Finding the biaxial strain in the (0001) plane that gives ZrSiC2 (R3m) a target band gap

At which biaxial strain in the (0001) plane does the band gap of ZrSiC2 (R3m) reach 1.133 eV, within 0.009 eV? Calculations with PBEsol in VASP 6.6.1 answer this. Calculations are available only at the following settings: 0, +1.2, +2.4 and +3.6 %.

The first run, at +2.4 %, gives 1.061 eV. This is too low, and one run does not show which way to go. A second run at +3.6 % gives 1.127 eV. The result is close enough to the target of 1.133 eV, and the search stops here.